Among 11 tin-doped crystals that contain selenium, I looked for one with a substitution energy of 1.7 eV, within 0.1 eV, calculating the substitution energy with PBE+D3(BJ) in GPAW 26.7.0 for one candidate at a time.

For each candidate, the distance to the site's neighbours has been calculated previously and is given in the following table.

```
candidate    crystal structure                                                                defect  mean distance to neighbours (Å)
Al3Ga5Se8                 P3m1                                            Sn-doped, cell of 48 atoms                            2.700
Bi4Se3                    R-3m                                            Sn-doped, cell of 28 atoms                            2.984
Bi2Sb2Te5Se                 Cm                                            Sn-doped, cell of 30 atoms                            3.104
HfPtSe4                  P-3m1                                            Sn-doped, cell of 24 atoms                            2.683
GaInTeSe                 P-6m2  Sn-doped, −0.5% biaxial strain in the (0001) plane, cell of 32 atoms                            2.730
Ga4Te2SeS                 P3m1                                            Sn-doped, cell of 32 atoms                            2.761
InSe                  P6_3/mmc                                            Sn-doped, cell of 32 atoms                            2.770
Ga4Se3S                   P3m1                                            Sn-doped, cell of 32 atoms                            2.639
Al4TeSeS2                 P3m1                                            Sn-doped, cell of 32 atoms                            2.605
Ga3InSe4                  P3m1                                            Sn-doped, cell of 48 atoms                            2.698
Ga2In2TeSe3               P3m1                                            Sn-doped, cell of 32 atoms                            2.760
```

To choose the next candidate, I relied on earlier results for tin-doped crystals that contain selenium: those with a larger distance to the site's neighbours mostly show a lower substitution energy. Starting with Sn-doped InSe, I obtained a substitution energy of 1.0 eV. To bring the value up, the next crystal needed a smaller distance to the site's neighbours. I took Sn-doped Al4TeSeS2, with 2.605 Å, and the result was 1.6 eV. This is the crystal I was looking for, so the search ends here.